For LaLuTe6 (single layer), the biaxial strain in its plane is varied until the mean nearest-neighbour distance equals 3.1733 Å within 0.0030 Å. Each run is a PBE calculation in VASP. Runs are available only at the following settings: -1.5, -0.75, 0, +0.75 and +1.5 %.

At 0 %, the first result is 3.1448 Å. Value so far: too low. Known behaviour: stretching a crystal usually moves its atoms apart. Next setting: +1.5 %, result 3.1725 Å. The target of 3.1733 Å is met within tolerance, and the search stops here.